Search among crystals that contain carbon for a given elastic constant C33

Which of 10 crystals that contain carbon has an elastic constant C33 of 102.6 GPa, within 10.0 GPa? The elastic constant C33 is calculated with MACE-MPA-0 in MACE, one candidate at a time. The formation energy of each candidate is known from earlier calculations and is listed below.

| candidate | formation energy (eV/atom) |
|---|---|
| TaVSiC (R3m) | −0.428 |
| Hf2Si3C5 (P3m1) | −0.128 |
| Rb4AuIrC4 (P-3m1) | 0.028 |
| Ge5Pb2C (P3m1) | 0.537 |
| CrMoCN (P3m1) | −0.208 |
| TaNbCN (P4/mmm) | −0.755 |
| ZnAlNi6C2 (P4/mmm) | −0.153 |
| HfV2Si3C6 (P31m) | −0.101 |
| VWC2 (R3m) | 0.168 |
| GeCO4 (P4/nbm) | −0.913 |

For crystals that contain carbon, earlier results link a higher formation energy to a lower elastic constant C33 in most cases. The choice of the next candidate follows this trend. Starting with CrMoCN, the result is 594.4 GPa. This is too high, so the next candidate has a higher formation energy: Ge5Pb2C, at 0.537 eV/atom. It gives 98.5 GPa. Ge5Pb2C meets the target with 98.5 GPa, after two runs.